The aim was to find the biaxial strain in its plane for which GaInS2 (single layer) has a film height of 4.888 Å, to a tolerance of 0.007 Å. Calculations were carried out with PBEsol in VASP. Runs are available at -2, -1, 0, +1 and +2 % and at no other settings.

The search started at 0 %, where the value obtained was 4.919 Å. The value is too high, and one point alone does not indicate the direction of the trend. A second run at +1 % gave 4.883 Å. With this value inside the tolerance, the search was concluded. An interpolation between the runs indicates that 4.888 Å itself would be obtained at roughly +0.86 %.